# Determination of the biaxial strain in the (001) plane that yields a target density in Nb3W3C5 (Cm)

For Nb3W3C5 (Cm), the biaxial strain in the (001) plane is sought at which the density comes to 11.71 g/cm³, with a tolerance of 0.02 g/cm³. The runs are PBE calculations performed in GPAW. Calculations can be carried out only at -1.6, -0.8, 0, +0.8 and +1.6 %.

The search begins at +0.8 %, where the value is 11.37 g/cm³. The current value is too low. It is known that stretching a crystal usually lowers its density. The search therefore moves to 0 %, which yields 11.48 g/cm³.

Linear estimation from the last two results places the target near −1.67 %. The closest setting available is −1.6 %, where the value is 11.71 g/cm³. The target, 11.71 g/cm³, is thus reached within the tolerance after three runs.